The aim is to find the strain along [0001] under uniaxial stress that brings the uniaxial stress of Ga5As2P3 (R3m) to 0.311 GPa, with a tolerance of 0.050 GPa. Runs were done with CHGNet 0.3.0 in the chgnet package. Apart from -1, -0.5, +0.5 and +1 %, no settings are accessible to the runs.

The first run, at −0.5 %, gives −0.258 GPa.

The value so far is too low. Since more stretching needs more tensile stress, the next run uses +1 %, which gives 0.617 GPa.

From a straight line through the two most recent results, the target should be met near +0.48 %. The run was made at +0.5 %, the nearest possible setting, giving 0.320 GPa.

The result is close enough to the target of 0.311 GPa, and three runs were needed in total.